# Finding the share of O replaced by N that gives YAlO3 (R32) the wanted gap between filled and empty levels

This search concerns YAlO3 (R32). We want the share of O replaced by N at which its gap between filled and empty levels is 1.51 eV, within 0.02 eV. All runs use r2SCAN in VASP. The available settings are 0, 2.38, 4.17 and 16.67 %. No other values can be used.

The first run is at 4.17 %. It gives 1.46 eV. This falls short of the target. One point is not enough to choose a direction. At 16.67 % we get 1.12 eV. A straight line through the last two runs reaches the target at about 2.3 %. The nearest available setting is 2.38 %. It gives 1.52 eV. This lies within the tolerance. The search took three runs.